The question to be answered is at which pressure the volume per atom of HfCo5NiGe6 (Cmm2) reaches 12.322 Å³, within 0.060 Å³. It is answered by calculations with PBEsol in VASP. Only a limited set of settings is available for the calculations, namely 0, 5, 10 and 15 GPa.

A starting value of 12.760 Å³ is obtained at 0 GPa.

The next setting is fixed by the observation that pressure lowers the volume per atom. As the present value is too high, the run is made at 10 GPa. It gives 12.167 Å³.

Since the target falls between the values obtained at 0 GPa and 10 GPa, an intermediate setting, 5 GPa, is chosen. The result is 12.444 Å³.

The target 12.322 Å³ lies between the results for the neighbouring settings 5 GPa and 10 GPa, but neither result falls within the tolerance. The closest is obtained with 5 GPa, namely 12.444 Å³. A straight line between the two results reaches the target at about 7.2 GPa.

In the table that follows, the runs are reproduced in the sequence in which they were carried out.

```
pressure (GPa),volume per atom (Å³)
0,12.760
10,12.167
5,12.444
```